Among 12 crystals of space group R-3m that contain fluorine, which one comes to a band gap of 6.09 eV, within 0.30 eV? To find out, PBE calculations are run in FLEUR MaX-R8.1, one crystal at a time. All structures used here come from an earlier relaxation with PBEsol.

The table below gives the known mean atomic mass of each candidate.

| candidate | mean atomic mass (u) |
|---|---|
| SrMgF4 | 31.32 |
| CaCdF4 | 38.08 |
| BaCaF4 | 42.23 |
| La2CF | 77.21 |
| BaZnF4 | 46.45 |
| LiHF2 | 11.49 |
| BaCdF4 | 54.29 |
| BaHgF4 | 68.99 |
| BaPbF6 | 57.31 |
| LuTeF | 107.19 |
| NaHF2 | 15.50 |
| YOF | 41.30 |

The choice is guided by a trend seen earlier for crystals of space group R-3m that contain fluorine. Those with a higher mean atomic mass mostly show a smaller band gap.

Candidate 1 is BaPbF6. The calculation gives 3.08 eV.

Since the value lies below the target, we take SrMgF4, whose mean atomic mass is lower at 31.32 u. Its result is 6.00 eV.

This crystal is the one that was looked for, so the search stops here.